At which share of Ce replaced by Zr does the lattice parameter a of CeO2 (fluorite) reach 5.386 Å, within 0.020 Å? PBEsol calculations in VASP answer this. Calculations are available only at the following settings: 0, 25, 75 and 100 %.

At 100 %, the first run yields 5.067 Å. Because the first setting lay at the limit of the range and the value came out too low, only one side is left to search. The run at 75 % gives 5.151 Å. A linear estimate from the last two runs points to about 5 %. The closest setting available is 0 %, which gives 5.398 Å. This is within the tolerance, which ends the search after three runs.